# How to set the share of Ta replaced by In so that Ta (bcc) reaches a chosen lattice parameter a

The question is at which share of Ta replaced by In the lattice parameter a of Ta (bcc) reaches 3.41 Å, within 0.02 Å. I answered it with PET-OMAD-S calculations in UPET. The settings available are 0, 37.5, 62.5 and 100 %. No other values can be run.

At 0 % the result is 3.28 Å. Too low on the first try, and that try was already at one end of the range. So the remaining candidates all lie on one side, and the next run uses 62.5 %, giving 3.40 Å. That meets the target within the tolerance, and the search ends here.